Calculations with PBEsol+D3(BJ) in GPAW 26.7.0 are used, one candidate at a time, to find which of 11 sheets that contain selenium reaches an electron affinity of 4.28 eV, allowing 0.05 eV. Structural relaxation was done separately, with r2SCAN+D3(BJ), prior to the calculations reported here.

Earlier calculations have already provided the band gap of every candidate, summarised in the table that follows.

```json
[
  {"candidate": "As2Se3", "form": "2 layers", "band gap (eV)": 0.64},
  {"candidate": "AlSe", "form": "4 layers", "band gap (eV)": 1.21},
  {"candidate": "GeAsSe", "form": "2 layers", "band gap (eV)": 1.72},
  {"candidate": "GaSe", "form": "3 layers", "band gap (eV)": 1.30},
  {"candidate": "Sb2Te2Se", "form": "2 layers", "band gap (eV)": 0.39},
  {"candidate": "In2SeS", "form": "2 layers", "band gap (eV)": 1.19},
  {"candidate": "GaIn5Se4S2", "form": "single layer", "band gap (eV)": 1.50},
  {"candidate": "BiSb3Se6", "form": "single layer", "band gap (eV)": 0.59},
  {"candidate": "InSe", "form": "single layer", "band gap (eV)": 1.55},
  {"candidate": "SnSe2", "form": "4 layers", "band gap (eV)": 0.65},
  {"candidate": "Bi2Se3", "form": "3 layers", "band gap (eV)": 0.46}
]
```

Earlier results for sheets that contain selenium show that those with a larger band gap mostly have a smaller electron affinity, and this guides the choice of candidates. The calculation for AlSe, the first candidate, yields an electron affinity of 3.67 eV. That is too low, so a crystal with a smaller band gap is chosen next: As2Se3, whose band gap is 0.64 eV. It gives 4.27 eV. The result lies within the allowed deviation from the target, and this crystal ends the search.